## Which of the crystals of space group Pm-3m that contain silver has the density I need

I looked for a crystal among 16 crystals of space group Pm-3m that contain silver with a density of 5.1 g/cm³, give or take 0.3 g/cm³. Each candidate was calculated in turn with PBE in VASP. The table below lists the mean atomic mass of each candidate, which was already known.

```
candidate  mean atomic mass (u)
Cd3AgS4                   71.67
Ag4W3                    140.43
RbAg4                    103.39
RbCo3Ag                   74.03
AgRu3Si                   87.83
Ag4Sn                    110.04
Ta4Ag                    166.33
K3Ag2                     66.61
Ag3BiAs                  121.50
Ag3WS4                    79.46
AgAu3P                   145.95
Zn2Ag3                    90.87
LiAg4                     87.68
Ag3O4                     55.37
ZrGa3Ag                   81.65
Ag3SF                     74.93
```

I chose the next candidate using a trend from earlier results for crystals of space group Pm-3m that contain silver: where the mean atomic mass is higher, the density is mostly higher as well. I started with Ag4Sn, which gives 6.5 g/cm³. Since the result is above the target, I picked Zn2Ag3, with a lower mean atomic mass of 90.87 u. Its result is 6.5 g/cm³. Too high. I moved to RbCo3Ag, whose mean atomic mass is lower at 74.03 u, and got 5.0 g/cm³. This crystal is the match, and the search is finished after three runs.